Task: find the biaxial strain in the (100) plane at which the in-plane stress of TiTaO4 (Cmmm) reaches 2.52 GPa, within 0.50 GPa. Each trial is a PBEsol calculation in VASP. The settings that can be run are -1, -0.5, +0.5 and +1 %, and nothing in between.

Starting at +1 %, the result is 4.99 GPa. So far the result is too high, and it is known that more stretching needs more tensile stress. The search therefore continues with -0.5 % and obtains -2.73 GPa. A straight line through the last two runs reaches the target at about +0.52 %. The nearest available setting is +0.5 %, which gives 2.57 GPa. That is close enough to 2.52 GPa to lie within the tolerance, so the search stops after three runs.

For reference, here are the runs just described, listed in the order in which they were done.

| strain (%) | in-plane stress (GPa) |
|---|---|
| 1 | 4.99 |
| -0.5 | -2.73 |
| 0.5 | 2.57 |